## MgO (rock salt): reaching a set minimum direct gap by adjusting biaxial strain in the (001) plane

This part concerns MgO (rock salt). Using PBE calculations in the unnamed plane-wave code, I search for the biaxial strain in the (001) plane at which its minimum direct gap is 4.62 eV, give or take 0.02 eV. For this question I am limited to the settings -1.6, -0.8, 0, +0.8 and +1.6 %, and I cannot place runs between them.

At 0 % I get 4.46 eV.

The value is below the target, and with a single point I cannot tell which way to move. I tried −1.6 % next and got 4.62 eV. This result lies within the tolerance, and I ended the search at this point.